We look for the strain along [11-20] under uniaxial stress that brings the transverse strain of MnPtTe2 (P-3m1) to −0.63 %, to within 0.09 %, calculating with PBE in VASP 6.6.1. The settings available for the runs were -1.5, -0.75, +0.75 and +1.5 %, and no others.

Our first run is at +0.75 %, and it comes out at −0.31 %. The value so far is too high. Since a crystal that is stretched in one direction usually shrinks across it, the next setting should lie on the side that corrects this, so we try +1.5 %, which gives −0.58 %. The result is within the tolerance, so the search is complete after two runs in total.